The task is to pick, from 12 films that contain antimony, a crystal whose ionisation energy is 5.80 eV, within 0.03 eV. The ionisation energy is computed with HSE06 in VASP, one candidate after another. The atomic positions and cell shapes were taken from a prior r2SCAN relaxation. From earlier calculations, the band gap of each candidate is already known:

```
candidate            crystal structure    film  band gap (eV)
InCdSbS(11-20)                     R3m  11.0 Å            1.5
Al4SbAsP2(11-20)                   R3m   4.1 Å            2.7
In3SbAs2(100)                    I-4m2   8.8 Å            1.3
In3SbAsP(100)                     Imm2   4.4 Å            1.7
Al2InSb3(100)                    I-4m2   6.7 Å            0.6
Ga2InSb3(100)                    I-4m2   4.4 Å            1.4
Al4Sb2AsP(010)                      Cm   4.1 Å            2.5
B5SbAs4(11-20)                     R3m   3.4 Å            1.9
GaIn2Sb2As(11-20)                 P3m1   4.4 Å            1.8
AlGa2Sb2As(11-20)                 P3m1   6.4 Å            0.7
GaIn3Sb2As2(010)                    Cm   6.6 Å            0.8
Ga2In3Sb2As3(11-20)                R3m   8.6 Å            1.4
```

Earlier results for films that contain antimony suggest that a larger band gap usually goes with a higher ionisation energy, and we use that to guide the choice.

Starting with Al4Sb2AsP(010), the calculated ionisation energy is 5.96 eV.

That is too high, so the next candidate should have a smaller band gap: B5SbAs4(11-20), with 1.9 eV. It gives 5.81 eV.

So this is the one, and the search ends after two runs.